## Control of volume per atom in ScZnGaO4 (R3m) by biaxial strain in the (0001) plane

We seek the biaxial strain in the (0001) plane for which the calculated volume per atom of ScZnGaO4 (R3m) equals 11.574 Å³ within 0.030 Å³. All runs use r2SCAN in VASP 6.6.1. The setting can take only the values -1.2, 0, +1.2 and +2.4 %, and each run uses one of these.

The first run, at 0 %, gives 11.353 Å³. The current value is too low, and stretching a crystal usually gives it more volume. Accordingly, +2.4 % is chosen next. It gives 11.638 Å³. Since the target falls between the values at 0 % and +2.4 %, the next run is at +1.2 %. It gives 11.499 Å³. The target of 11.574 Å³ falls between the results of two adjacent settings, +1.2 % and +2.4 %. Both miss the tolerance. The nearer result belongs to +2.4 % and is 11.638 Å³. On a straight line between the two results, the target is reached at about +1.8 %.

In order of execution, the runs described above are as follows.

```
strain (%)  volume per atom (Å³)
0                         11.353
2.4                       11.638
1.2                       11.499
```